Using rVV10 in the unnamed plane-wave code, we calculate the minimum direct gap of candidates from a set of 10 crystals of four elements, one at a time, until one lies within 0.08 eV of 0.39 eV. For each candidate, the formation energy is known from previous calculations:

| candidate | structure | formation energy (eV/atom) |
|---|---|---|
| Ca2TiSnO6 | P4mm | -2.79 |
| MgZn2Sn3O6 | P3m1 | -1.50 |
| GeBi2Sb2Te7 | P-3m1 | -0.16 |
| Ba3HfTi2O9 | Cmm2 | -3.42 |
| Ba3ZrTi2O9 | Cmm2 | -3.41 |
| Sr2TaBiO6 | Pmm2 | -2.61 |
| Ge7SnSe7S | Pm | -0.30 |
| YPbAsI2 | P-6m2 | -0.65 |
| In2Bi2Te3S3 | Pm | -0.36 |
| TaSn2BiO6 | Pmm2 | -1.83 |

For crystals of four elements, earlier results suggest that the formation energy and the minimum direct gap move in opposite directions: a higher formation energy mostly means a smaller minimum direct gap. The choice of candidate follows this rule. We start with TaSn2BiO6, which gives 1.65 eV. To bring the result down, we choose GeBi2Sb2Te7, whose formation energy of -0.16 eV/atom is higher. Its result is 0.27 eV. A straight line through the last two results puts the target at a formation energy of about -0.31 eV/atom. Among the remaining candidates, Ge7SnSe7S comes nearest (-0.30 eV/atom), and it gives 0.77 eV. After three runs, the search ends without a match. Going by the results so far and the rule we used to choose candidates, the crystal we want should have a formation energy between -0.30 eV/atom and -0.16 eV/atom, but none of the untried candidates falls in that range. The closest result was the one for GeBi2Sb2Te7, at 0.27 eV.